Aim: to find the biaxial strain in the (0001) plane at which the band gap of TiSi7C8 (P3m1) reaches 0.30 eV, within 0.03 eV. Method: LDA calculations in GPAW. The protocol allows calculations at -4.5, -3, -1.5 and 0 % and at no intermediate or further settings.

Starting at 0 %, the calculation yields 0.80 eV. The first run used an end setting of the range and its result was too high, so only settings on one side remain. The next is -3 %, which gives 0.48 eV. A straight line through the last two runs reaches the target at about -4.7 %. The nearest available setting is -4.5 %, which gives 0.29 eV. This is within the tolerance, and the search ends.